Which of 11 crystals of space group R-3m has a minimum direct gap of 3.635 eV, within 0.300 eV? The minimum direct gap is calculated with PBE0@PBE in GPAW 26.7.0, one candidate at a time. These calculations start from structures relaxed with PBEsol. Each candidate comes with a known mean atomic mass:

| candidate | mean atomic mass (u) |
|---|---|
| Na2HCl | 20.6 |
| Pb3P2O8 | 62.4 |
| RbNaF2 | 36.6 |
| Rb4HgP2 | 86.3 |
| MgZnSe2 | 61.9 |
| CsYTe2 | 119.3 |
| YInN2 | 57.9 |
| HfSn3S8 | 65.9 |
| Si5GeN8 | 23.2 |
| Zn2AlIn3O8 | 45.0 |
| RbLuF4 | 56.1 |

The choice of candidates draws on a trend seen in crystals of space group R-3m. There, a higher mean atomic mass mostly goes with a smaller minimum direct gap. Starting with Zn2AlIn3O8, we get 4.024 eV. This is above the target. A candidate with a higher mean atomic mass should help, and RbLuF4 has one, at 56.1 u. Its result is 10.511 eV. With RbLuF4, the value went the wrong way. The mean atomic mass clearly does not tell the whole story. We continue. As the result is above the target, CsYTe2 was chosen next for its higher mean atomic mass (119.3 u). This gives 3.445 eV. That makes this crystal the answer. It took three runs to find it.